Screening of crystals of three elements by mean nearest-neighbour distance

This section describes a search among 10 crystals of three elements for a mean nearest-neighbour distance of 2.6434 Å, with a tolerance of 0.0200 Å. Calculations are performed with SevenNet-l3i5 in SevenNet, one candidate at a time.

Before the search, the mean atomic mass of each candidate is already available, as shown in the following table.

\begin{tabular}{lr}
\hline
candidate & mean atomic mass (u) \\
\hline
Al6As5P (P3m1) & 47.29 \\
NaHS (Pbcm) & 18.69 \\
Zr4HfO10 (R-3m) & 46.89 \\
Co2IrSi6 (P-3m1) & 53.18 \\
LaFeS3 (cubic perovskite) & 58.19 \\
Zr4GeO10 (Immm) & 39.83 \\
HfTiBr6 (Fm-3m) & 88.22 \\
TiPtGe (half-Heusler) & 105.19 \\
ZnPbTe2 (R-3m) & 131.94 \\
NiSnO3 (R3c) & 45.08 \\
\hline
\end{tabular}

Candidates are selected using a trend found in earlier results for crystals of three elements: those with a higher mean atomic mass mostly have a larger mean nearest-neighbour distance.

The search starts with LaFeS3, which gives 2.4508 Å. This result is below the target, so a crystal with a higher mean atomic mass is taken next: TiPtGe, whose mean atomic mass is 105.19 u. It gives 2.5932 Å. Drawing a straight line through the last two points, the target should sit near a mean atomic mass of 121.76 u. ZnPbTe2 is nearest among those left, with 131.94 u, and comes out at 3.0139 Å. The search was concluded without a match after three runs. Based on the results obtained and the rule used to guide the search, the sought crystal is expected to have a mean atomic mass between 105.19 u and 131.94 u, but none of the untried candidates falls within this range. The closest result was obtained for TiPtGe, with 2.5932 Å.